I sought, among 15 crystals that contain scandium, a crystal with a formation energy of -2.521 eV/atom within 0.090 eV/atom. The formation energy was computed with LDA in SIESTA 5.4.2, one candidate at a time.

Earlier calculations provide the mean nearest-neighbour distance of every candidate, and I collect them here.

\begin{tabular}{lrr}
\hline
candidate & structure & mean nearest-neighbour distance (Å) \\
\hline
ScGe4Sn3 & Pm-3m & 2.83 \\
ScZr2Ru3P3 & Amm2 & 2.51 \\
ScTiN2 & R-3m & 2.13 \\
Sc3Al2InN6 & P3m1 & 1.99 \\
Y2Sc4AlInN8 & P-1 & 2.20 \\
ScSbTeSe2 & P2/m & 2.73 \\
ScRe6Ge6 & P6/mmm & 2.61 \\
ScAlN2 & P-3m1 & 2.11 \\
ScInAg2 & Heusler & 2.86 \\
Sc2HgTe2Se2 & R3m & 2.68 \\
Sc2SeS2 & P-3m1 & 2.43 \\
YSc3In2P6 & C2/m & 2.65 \\
LiSc2Ru & Heusler & 2.76 \\
Sc4Ge2Te5Se3 & R3m & 2.74 \\
ScInSe3 & P6\_3/mmc & 2.62 \\
\hline
\end{tabular}

Earlier results for crystals that contain scandium show that those with a larger mean nearest-neighbour distance mostly have a higher formation energy. I use this to guide the choice of the next candidate. I began with ScInSe3, for which the formation energy comes out as -1.009 eV/atom. The result is above the target. Moving to a smaller mean nearest-neighbour distance, I took ScTiN2, at 2.13 Å, which gives -2.566 eV/atom. I stop here, since this crystal meets the target of -2.521 eV/atom.